### Finding the pressure that gives Zr2Ni (I4/mcm) a target basal-plane product of resistivity and mean free path

Our aim is a basal-plane product of resistivity and mean free path of 11.0 ×10⁻¹⁶ Ω m² for Zr2Ni (I4/mcm), within 0.1 ×10⁻¹⁶ Ω m². The setting to vary is the pressure, and each run is a PBEsol calculation in the unnamed plane-wave code. Runs can be done at 0, 1.5, 3 and 6 GPa, but not at any setting in between or beyond.

The search begins at 0 GPa, with a result of 11.2 ×10⁻¹⁶ Ω m². The first run used the setting at one end of the range, and its value came out too high. That leaves only settings on one side, so the next run uses 3 GPa. It gives 10.7 ×10⁻¹⁶ Ω m². A straight line through the last two runs reaches the target at about 1.2 GPa. The nearest available setting is 1.5 GPa, which gives 10.9 ×10⁻¹⁶ Ω m². This lies within the tolerance, and we stop here after three runs.